Which of 15 crystals of space group P3m1 has a maximum zone-centre phonon frequency without LO shift of 126.14 cm⁻¹? A deviation of up to 20.00 cm⁻¹ is accepted. The maximum zone-centre phonon frequency without LO shift is computed with SevenNet-0 in SevenNet 0.13.0, for one crystal after another. Each candidate's mean atomic mass is available before the search starts. The values are as follows.

```
candidate    mean atomic mass (u)
Hg2AsBr                       139
NiCuRh                         75
ZnCdO2                         52
TiSnPbC                        96
Al2Ga4AsN5                     40
Mg2Zn3Cd3O8                    44
CaTiTeO2                       50
Zr4Hf2CN5                      67
HfNb2CN2                       67
AlBAsN                         32
Ta2Cu3Ag                      110
Mg4HfGeO8                      34
ZrSi5Ge2C4                     35
NiPtRu2                       114
AlGa2SbAs2                     73
```

For crystals of space group P3m1, earlier results show a trend. Where the mean atomic mass is higher, the maximum zone-centre phonon frequency without LO shift is mostly lower. The choice of candidates follows this trend.

1. The search begins with ZrSi5Ge2C4, which gives a maximum zone-centre phonon frequency without LO shift of 813.93 cm⁻¹.
2. Since the value is too high, the next crystal needs a higher mean atomic mass. Hg2AsBr has a mean atomic mass of 139 u. Its calculated value is 127.56 cm⁻¹.

This crystal is the one that was looked for. The search ends here.